The question is at which biaxial strain in the (0001) plane the volume per atom of Al2Ga3SbAs4 (R3m) reaches 24.44 Å³, to within 0.06 Å³. We answer it by calculation with PET-MAD-S 1.6 in UPET. It is worth stating the constraint explicitly: the only settings available for runs are -1.6, -0.8, 0, +0.8 and +1.6 %.

The first calculation is done at 0 %. It gives 24.12 Å³. The value so far is too low. Since stretching a crystal usually gives it more volume, the next setting should lie on the side this indicates, and so we take +0.8 %, which gives 24.41 Å³. That meets the tolerance, and we can stop after two runs.